How to pick, from crystals of 5 elements, a crystal with a chosen effective hole mass

Here we search 10 crystals of 5 elements for one with an effective hole mass of 1.659 mₑ, with a tolerance of 0.070 mₑ. Each step is an SCAN calculation in VASP for a single candidate. The geometry of each crystal comes from an earlier relaxation with PBEsol, a separate method.

The following table collects the band gap of each candidate from earlier calculations.

| candidate | band gap (eV) |
|---|---|
| ScFeBiSbO6 (R3) | 1.66 |
| Zn4SiGe2SnN8 (P1) | 2.02 |
| BaSrC4S4N4 (C2) | 4.14 |
| Sc2Al2GaInN6 (P1) | 2.48 |
| Y2Sc4AlGaN8 (Fmmm) | 0.83 |
| NaTiSnBiO6 (R3) | 2.59 |
| La3Y3TaNbO14 (P1) | 3.58 |
| Zn6AlGa2BN8 (P1) | 1.01 |
| NaLiTaNbO6 (R3) | 3.61 |
| YScTaNbO8 (P2) | 4.14 |

Earlier results tell us something helpful about crystals of 5 elements: those with a larger band gap mostly have a larger effective hole mass. We let this guide the search.

Our first calculation is for BaSrC4S4N4, with a result of 1.969 mₑ. To bring the value down toward the target, we try La3Y3TaNbO14, with a smaller band gap of 3.58 eV. The result is 1.929 mₑ. We are above the target, so we go to NaTiSnBiO6, whose band gap of 2.59 eV is smaller. This gives 1.542 mₑ. The search is now finished, and it has not found the crystal we were after. From the rule behind the search and the values computed so far, the band gap should fall between 2.59 eV and 3.58 eV. Checking the remaining candidates shows that none of them is in this range. The nearest result came from NaTiSnBiO6, at 1.542 mₑ.